Among 13 crystals that contain lithium, the aim is to find one with a density of 4.324 g/cm³, within 0.200 g/cm³, calculating one candidate at a time with SCAN in VASP. The following table gives the known mean atomic mass of every candidate.

| candidate | structure | mean atomic mass (u) |
|---|---|---|
| Li3Sb | Fm-3m | 36 |
| Li2AuSn | F-43m | 82 |
| Li3La | P4/mmm | 40 |
| Li2TaNbO6 | R3 | 38 |
| LiTlO2 | I4_1/amd | 61 |
| LiCu5 | P6/mmm | 54 |
| LiVO3 | R-3 | 21 |
| Li2Mg2Pb2O5 | P-3m1 | 51 |
| NaLiCl2 | P4/mmm | 25 |
| LiZr | CsCl type | 49 |
| Li3Cd | Fm-3m | 33 |
| LiAg2Sn | Heusler | 85 |
| Li2Be2SbAs | P-6m2 | 38 |

For crystals that contain lithium, earlier results indicate that a higher mean atomic mass usually comes with a higher density. The search uses this as a guide.

For LiCu5, the first candidate, the density comes out as 6.848 g/cm³. The result is too high, so the next candidate should have a lower mean atomic mass: Li3Cd, at 33 u, which gives 3.114 g/cm³. A straight line through the last two results puts the target at a mean atomic mass of about 40 u. Of the candidates left, Li3La comes nearest at 40 u, and it gives 2.408 g/cm³. Contrary to expectation, the value for Li3La moves away from the target. Clearly mean atomic mass is not the only factor, and the search continues. To bring the value up, the next candidate is Li2Mg2Pb2O5, whose mean atomic mass is higher at 51 u. The result is 7.163 g/cm³. Linear estimation from the last two results gives a mean atomic mass of about 44 u. Of the remaining crystals, LiZr, at 49 u, lies nearest, and it yields 4.302 g/cm³. This crystal is therefore the one that was sought.